## BN (P6_3/mmc): the biaxial strain in the (0001) plane required for a prescribed band gap

To determine at which biaxial strain in the (0001) plane the band gap of BN (P6_3/mmc) comes to 3.17 eV (within 0.02 eV), we performed a series of LDA (VWN) calculations with FLEUR. The geometries were taken from earlier relaxations performed with rev-vdW-DF2. Runs can be carried out only at -2.4, -1.2, 0, +1.2 and +2.4 %, with no intermediate settings.

At 0 %, the initial run returns 3.36 eV. This is too high, and since a single run does not show which direction to take, a second run was made at -1.2 %, giving 3.46 eV. A straight line through the last two runs reaches the target at about +2.3 %. The nearest available setting is +2.4 %, which gives 3.18 eV. Since this is within the tolerance, the search is complete after three runs.